You vary the strain along [100] under uniaxial stress for TaNb5C3N3 (Cm) until its density comes to 9.318 g/cm³ within 0.008 g/cm³. The calculations run in the unnamed plane-wave code with PBEsol. You can run the calculation only at -3, -2, -1 and 0 %.

At 0 %, the first calculation yields 9.293 g/cm³.

The current value is too low. From physics we know that stretching a crystal usually lowers its density, so −1 % is the sensible next choice. It yields 9.335 g/cm³.

None of the available settings works. The results for −1 % and 0 % enclose the target of 9.318 g/cm³, and both lie outside the tolerance. Of the two, −1 % comes closest with 9.335 g/cm³. A linear estimate places the target at about −0.6 %.